### Target in-plane stress of BaPb (Cmcm): scan over biaxial strain in the (001) plane

The question was at which biaxial strain in the (001) plane the in-plane stress of BaPb (Cmcm) would come to -0.4 GPa, with a tolerance of 0.1 GPa. Calculations with MACE-MPA-0 in MACE 0.3.16 were used to answer it. Runs could be carried out only at -1.6, -0.8, +0.8 and +1.6 %.

Starting at +0.8 %, the calculation returned 0.4 GPa. So far the value had been too high. It is established that more stretching needs more tensile stress, so -0.8 % was chosen for the next run, and it gave -0.4 GPa. This met the requirement, and no further runs were made.